Using UPET 0.3.1 with PET-OMat-S, we search for the biaxial strain in the (001) plane that brings the density of Ca2TiSiO6 (Fm-3m) to 3.913 g/cm³ within 0.010 g/cm³. No setting other than 0, +1.5, +3 and +4.5 % can be sampled.

Starting from 0 %, the calculation gives 3.991 g/cm³.

The value obtained so far is too high. It is known that stretching a crystal usually lowers its density, so the search moves to +1.5 % and obtains 3.915 g/cm³.

The result is close enough to the target of 3.913 g/cm³, so no further runs are needed.